This section identifies which of 12 crystals of three elements reaches a band gap of 1.4 eV to within 0.1 eV. Each candidate is calculated in turn with HSE06 in VASP 6.6.1. The calculations start from structures previously relaxed with PBE.

The candidates and their known mean atomic mass are as follows.

| candidate | mean atomic mass (u) |
|---|---|
| AlIn3Sb4 (R3m) | 107.3 |
| Pb6TeSe5 (P3m1) | 147.1 |
| In2SbP (P3m1) | 95.6 |
| Sr2I2O (Cmmm) | 89.0 |
| CsLi3O2 (P-3m1) | 31.0 |
| Cs3ScI6 (Fm-3m) | 120.5 |
| AlGa4N5 (I-4m2) | 37.6 |
| Si2GeN4 (P2_1/m) | 26.4 |
| Ti3Sn3N8 (P-6) | 43.7 |
| CsPbCl3 (I4/mcm) | 89.3 |
| AgSbS2 (C2/c) | 73.4 |
| ScPtSb (half-Heusler) | 120.6 |

Earlier results for crystals of three elements link a higher mean atomic mass to a smaller band gap in most cases, and the candidates are chosen accordingly.

We start with Ti3Sn3N8, which gives 2.7 eV.

To lower the result, we select Sr2I2O, with a higher mean atomic mass of 89.0 u. Its value is 3.5 eV.

Against the rule of thumb, Sr2I2O leads away from the target, indicating that the mean atomic mass alone does not decide the result. We continue the search. Since the result exceeds the target, the next candidate has a higher mean atomic mass. This is Pb6TeSe5 (147.1 u), which gives 1.4 eV.

This crystal meets the target, and no further candidates are examined.